The task is to find the pressure that brings the density of Sb2Te3 (C2/m) to 6.93 g/cm³, within 0.02 g/cm³, using PBE+D3(BJ) in VASP. The runs available to us cover 0, 0.5, 1, 1.5 and 2 GPa, and nothing in between.

Our first run is at 0 GPa, and it returns 6.75 g/cm³. We are too low at this point. The physics helps here: pressure raises the density. So we move to 0.5 GPa, and that gives 6.85 g/cm³.

Put a straight line through the last two results and it crosses the target around 0.90 GPa. The closest setting on offer is 1 GPa, which gives 6.94 g/cm³. That is within the tolerance, so we stop.